TiSiO4 (Cmmm): reaching a target mean nearest-neighbour distance by varying the biaxial strain in the (010) plane

Here I looked for the biaxial strain in the (010) plane that gives TiSiO4 (Cmmm) a mean nearest-neighbour distance of 1.841 Å, allowing a deviation of 0.001 Å. All runs used rigid-ion Morse in LAMMPS. Since the calculations can only be done at 0, +0.5, +1 and +1.5 %, the question really comes down to which of these settings gets closest.

I started at +1 %, which gives 1.854 Å. The current result is too high, and stretching a crystal usually moves its atoms apart. Putting those two together, the next setting to try was +0.5 %. It gave 1.848 Å.

From the last two runs, a linear estimate gives about -0.08 %. Taking the nearest available setting, 0 %, the result is 1.841 Å. The run at 0 % gives 1.841 Å, which is within the tolerance. That makes three runs altogether.